**Screening carbon-doped crystals that contain nitrogen by substitution energy**

Which of 13 carbon-doped crystals that contain nitrogen has a substitution energy of 1.181 eV, within 0.070 eV? We calculate the substitution energy for one candidate at a time, using MACE-MPA-0 in MACE.

The change in volume per atom of each candidate has been calculated before. These results are collected below.

```
candidate   crystal structure                                                                defect  change in volume (%)
Zr3N2                    R-3c                                             C-doped, cell of 30 atoms                  0.55
ZrN                 rock salt                                             C-doped, cell of 32 atoms                  0.27
Sc3InN2              P6_3/mmc                                             C-doped, cell of 36 atoms                  0.64
Al3GaIn2N6               P3m1                                             C-doped, cell of 36 atoms                  0.60
Zr3Ge3N8                 R-3m                                             C-doped, cell of 28 atoms                  1.07
Hf3Pb3N8                 Imm2                                             C-doped, cell of 28 atoms                  0.54
Li3N                   P6/mmm     C-doped, +1% biaxial strain in the (0001) plane, cell of 32 atoms                  1.20
Ge3N4                   I-43d                                             C-doped, cell of 28 atoms                  0.58
Si2GeN4                    Cc                                             C-doped, cell of 28 atoms                  1.18
GaInN2                   P3m1  C-doped, +0.75% biaxial strain in the (0001) plane, cell of 36 atoms                  0.29
ScN                    I4/mmm      C-doped, −3% biaxial strain in the (001) plane, cell of 32 atoms                  0.62
InAlN2                   P3m1                                             C-doped, cell of 36 atoms                  0.70
AlIn5N6                  P3m1                                             C-doped, cell of 36 atoms                  0.27
```

We can make use of earlier results for carbon-doped crystals that contain nitrogen. In those, the change in volume per atom and the substitution energy mostly rise together, so a larger change in volume per atom points to a higher substitution energy.

First in line is C-doped Si2GeN4. The calculated substitution energy is 2.327 eV.

We are above the target, so the next crystal should have a smaller change in volume per atom. C-doped InAlN2 fits, with 0.70 %, and gives 2.849 eV.

The result for C-doped InAlN2 moved away from the target, against the rule of thumb. So the change in volume per atom is not all that matters. The search goes on. We are above the target, so the next crystal should have a smaller change in volume per atom. C-doped ZrN fits, with 0.27 %, and gives 1.222 eV.

That value is near enough to the target, and we stop here with this crystal.